A value of the biaxial strain in the (001) plane is sought for which MnHgS2 (Cm) has a mean nearest-neighbour distance of 2.425 Å, within 0.002 Å. The mean nearest-neighbour distance is calculated with PBE using VASP 6.6.1. Only the settings -2.4, -1.6, -0.8 and 0 % can be used for runs.

At −0.8 %, a value of 2.428 Å is obtained. So far the value is too high. It is known that stretching a crystal usually moves its atoms apart, and the search is therefore moved to −1.6 %, where 2.420 Å results. A setting that meets the tolerance is not found. The target, 2.425 Å, is bracketed by the results for the neighbouring settings −1.6 % and −0.8 %. The closer of these is −0.8 %, which gives 2.428 Å. An estimate of about −1.10 % for the setting that would reach the target is obtained by linear interpolation.